Using Tersoff in LAMMPS 22 Jul 2025, I looked for the strain along [100] under uniaxial stress at which the mean nearest-neighbour distance of Si3Ge (Fmm2) equals 2.3558 Å to within 0.0020 Å. I could only run the calculations at -1, 0, +1 and +2 %, so the answer has to come from those settings.

The first calculation, at 0 %, comes out at 2.3591 Å. So far the value was too high. It is well established that stretching a crystal usually moves its atoms apart, so the next setting to try was −1 %, and it gave 2.3500 Å. The search finishes without a match. The target of 2.3558 Å falls between the results for the neighbouring settings −1 % and 0 %, yet both miss it by more than the tolerance. I would pick 0 %, at 2.3591 Å, as the closest, and a straight line between the two results crosses the target at roughly −0.4 %.